For Zr2Ni (I4/mcm), we look for the pressure that brings the density to 7.31 g/cm³, within 0.02 g/cm³. The runs are done with PET-MAD-S 1.6 in UPET. Runs can only be done at 0, 1.5, 3 and 4.5 GPa. Nothing in between is available.

At 0 GPa, the first calculation yields 7.20 g/cm³. The value so far is too low. Since pressure raises the density, the next run moves to 1.5 GPa, which gives 7.31 g/cm³. The run at 1.5 GPa gives 7.31 g/cm³, which meets the target, after two runs in total.